The goal is a mean nearest-neighbour distance of 2.346 Å for GaP (zinc blende), within 0.002 Å. We vary the strain along [111] under uniaxial stress and calculate each setting with r2SCAN in VASP. We can run the calculations only at -2, -1, 0, +1 and +2 %.

At 0 %, the first calculation yields 2.359 Å.

The current value is too high. Physics tells us that stretching a crystal usually moves its atoms apart. On that basis we pick −1 % next and get 2.346 Å.

This meets the target of 2.346 Å within the tolerance, which ends the search after two runs.